Calculations with rigid-ion Morse in LAMMPS 22 Jul 2025 are used to determine the biaxial strain in the (0001) plane at which the in-plane stress of Zn2GeSnO6 (R3) equals 2.95 GPa, within 0.60 GPa. Calculations are available only at the following settings: -1.5, -0.75, +0.75 and +1.5 %.

Run 1 is made at -1.5 % and gives -6.26 GPa. It is known that more stretching needs more tensile stress. As the value was too low, the search moved to -0.75 %, and the result was -3.06 GPa. From a straight line through the two latest runs, the target lies at about +0.66 %. The nearest setting available is +0.75 %. It gives 2.90 GPa. This is within the tolerance, and the search was stopped after three runs.